This report tracks a search among 11 crystals of space group Pmm2 for an effective hole mass of 0.402 mₑ within 0.040 mₑ, using r2SCAN+D3(BJ) in VASP 6.6.1, one candidate per run. For each candidate, the band gap from earlier calculations is listed below.

| candidate | band gap (eV) |
|---|---|
| Al4B4PN7 | 1.8 |
| Al4B4AsN7 | 1.6 |
| AlGa2BN4 | 2.6 |
| ZnSn7O8 | 0.8 |
| Si3SnC4 | 1.2 |
| WMo3Se2S6 | 0.9 |
| MgSn3O4 | 0.6 |
| ZnSn3O4 | 0.6 |
| AlB7As8 | 0.5 |
| WMo3S8 | 1.0 |
| GaB7P8 | 0.3 |

Among crystals of space group Pmm2, a larger band gap has mostly gone with a larger effective hole mass in earlier results, and the choice follows this. Si3SnC4 comes first and gives 0.605 mₑ. Above target. The next candidate, WMo3S8, has a smaller band gap of 1.0 eV and gives 0.708 mₑ. With WMo3S8, the value moved away from the target despite the guide, so band gap does not account for everything. Further candidates follow. Since the value is too high, we pick MgSn3O4, whose band gap is smaller at 0.6 eV. The result is 0.588 mₑ. This is too high, so next is a crystal with a smaller band gap: GaB7P8, with 0.3 eV. It gives 0.331 mₑ. Linear estimate from the last two results: band gap about 0.4 eV. Nearest remaining: AlB7As8, with 0.5 eV, giving 0.378 mₑ. This crystal is therefore the one looked for. Search complete after five runs.